Which of 17 sheets that contain oxygen has an electron affinity of 5.981 eV, within 0.200 eV? To answer this, we calculate the electron affinity with PBE+D3(BJ) in Quantum ESPRESSO 7.5, one candidate at a time. The table below lists the band gap of each candidate, taken from earlier calculations.

| candidate | form | band gap (eV) |
|---|---|---|
| SnO2 | turned 180°, O over O | 2.4 |
| AgSO3F | single layer | 2.3 |
| Hg2SiO4 | 2 layers | 2.7 |
| Si3As2O9 | 2 layers | 5.1 |
| Li2TeO3 | 2 layers | 3.3 |
| CdPb3O4 | 2 layers | 1.4 |
| PbO | 3 layers | 2.2 |
| AlHO2 | 3 layers | 4.5 |
| MgH2O2 | single layer | 3.3 |
| AlClO | 3 layers | 5.8 |
| SrH4O3 | single layer | 4.4 |
| MgSn2O3 | single layer | 2.4 |
| LaIO | 2 layers | 3.3 |
| In2Cd2O5 | 2 layers | 0.7 |
| AgNO2 | 5 layers | 0.9 |
| Ge2CO2 | 5 layers | 1.5 |
| BiClO | 2 layers | 2.7 |

For sheets that contain oxygen, a larger band gap has mostly gone together with a smaller electron affinity in earlier results. We use this to decide which candidate to try.

Our first choice is BiClO, and its electron affinity turns out to be 4.777 eV. Below the target: a smaller band gap is needed, and Ge2CO2, at 1.5 eV, gives 5.987 eV. With this result the search ends: this crystal is the one that was looked for.